### Which pressure gives Ge3Te2Se (C2/m) the volume per atom I wanted

Here the goal is a volume per atom of 24.251 Å³ for Ge3Te2Se (C2/m), to within 0.090 Å³, by adjusting the pressure. I did the calculations with PET-OMat-S in UPET 0.3.1. I can only run the calculations at 0, 1, 2, 3 and 4 GPa, so the answer has to come from one of those settings.

My first run was at 4 GPa, which gives 23.902 Å³. So far the value is too low. We know that pressure lowers the volume per atom, so the next setting I tried was 2 GPa. It gave 24.668 Å³. A linear estimate from the last two runs gives roughly 3.1 GPa, so the next run was at 3 GPa, the closest I can do, with 24.275 Å³. This is close enough to 24.251 Å³, so no further runs were needed.